An electronic permittivity of 4.634 is wanted, within 0.200. The candidates are 9 crystals of four elements. Each is calculated in turn, with r2SCAN in the unnamed plane-wave code. Values of band gap from earlier calculations are available for all candidates. They are shown here.

| candidate | structure | band gap (eV) |
|---|---|---|
| ScAlIn2N4 | P-42m | 1.807 |
| Y2ScGaN4 | Cm | 1.196 |
| Ba2IBrF2 | P4mm | 4.899 |
| Li2CdSnS4 | Pmn2_1 | 2.465 |
| MgSc2HfO6 | R3 | 5.133 |
| YSc2AlN4 | R3m | 0.592 |
| La4C4SO3 | Cm | 2.859 |
| Mg2SiGeO6 | R3 | 5.643 |
| ZrHfGe2O8 | Cm | 4.543 |

For crystals of four elements, earlier results indicate that a larger band gap mostly goes with a lower electronic permittivity. The candidates are chosen with this in mind.

The first choice is ZrHfGe2O8, with a result of 3.793. The value is too low. The next candidate, La4C4SO3, has a smaller band gap (2.859 eV). For it, 4.589 is obtained. This is the crystal that was looked for, and the search ends.